## Finding the share of Ba replaced by Sr that gives Ba5Ta2Nb2O15 (P-3m1) a chosen mean nearest-neighbour distance

The question for Ba5Ta2Nb2O15 (P-3m1) is at which share of Ba replaced by Sr its mean nearest-neighbour distance reaches 2.113 Å, within 0.002 Å. We answer it with SevenNet-l3i5+D3(BJ) calculations in SevenNet. We cannot choose the setting freely, because runs are possible only at 0, 40, 60, 80 and 100 %.

Our first run is at 60 %. It gives 2.085 Å. Too low, then. To learn which way to go, a second run is made at 0 %, and it gives 2.112 Å. With this value inside the tolerance, the search is complete after two runs.